For LaTeO (Cmce), the formation energy should come to -2.5585 eV/atom, within 0.0070 eV/atom, and the task is to find the share of La replaced by Y that does this. Calculations are made with r2SCAN in VASP. The setup allows runs at 0, 25, 50, 75 and 100 %, with no settings in between or beyond these.

At 75 % the result is -2.5284 eV/atom. The value is too high, but one point does not show the direction. I try 100 % next, which gives -2.4984 eV/atom. A linear estimate from the last two points puts the target near 50 %. I run at 50 %, the closest setting, and get -2.5581 eV/atom. This lies within the tolerance of the target, so the search ends here.